**Matching a required electron affinity among films with (11-20) faces that contain sulfur**

Here the task is to find, among 9 films with (11-20) faces that contain sulfur, a crystal with an electron affinity of 4.352 eV, within 0.050 eV. The electron affinity is calculated in the unnamed code with r2SCAN, candidate by candidate. All structures used here had first been relaxed with PBEsol.

The table below lists the band gap of each candidate, taken from calculations made earlier.

```
candidate          crystal structure   film  band gap (eV)
MgZn2CdS4(11-20)                P3m1  3.9 Å           3.37
Hg5Te2Se2S(11-20)                R3m  8.8 Å           0.87
Zn3Hg2S5(11-20)                  R3m  7.8 Å           1.83
Zn4Se3S(11-20)                   R3m  3.9 Å           3.02
VTl2CS(11-20)                  P-6m2  3.5 Å           0.68
AlAgS2(11-20)                   P3m1  5.2 Å           1.29
ZnS(11-20)                    P6_3mc  3.8 Å           3.52
Zn4CdS5(11-20)                   R3m  7.7 Å           2.73
MgZn4Se4S(11-20)                 R3m  8.0 Å           2.71
```

Since earlier results for films with (11-20) faces that contain sulfur mostly pair a larger band gap with a smaller electron affinity, the candidates are chosen accordingly.

Zn3Hg2S5(11-20) is taken first, with a result of 4.286 eV. Since the value is too low, AlAgS2(11-20) is chosen next for its smaller band gap of 1.29 eV. It yields 4.341 eV. This crystal is therefore the one sought, and the search ends.